### Finding the pressure that gives La2TiRuO6 (P4/mmm) a chosen mean nearest-neighbour distance

We seek the pressure at which La2TiRuO6 (P4/mmm) has a mean nearest-neighbour distance of 2.0953 Å, to within 0.0010 Å, and determine it with r2SCAN calculations in the unnamed code. We are restricted to the settings 0, 2, 4, 6 and 8 GPa, since these are the only ones for which calculations can be run.

Starting at 0 GPa, we find 2.1009 Å. It helps here to recall that pressure usually brings the atoms closer together. The value obtained so far is too high, so the next run uses 4 GPa, on the side this indicates, and yields 2.0889 Å. The last two runs, joined by a straight line, point to roughly 1.9 GPa. At 2 GPa, the nearest available setting, the result is 2.0948 Å. This lies within the tolerance of the target, so the search ends after three runs.

Taken together, the runs just described form the sequence shown in the table below.

```
pressure (GPa)  mean nearest-neighbour distance (Å)
0                                            2.1009
4                                            2.0889
2                                            2.0948
```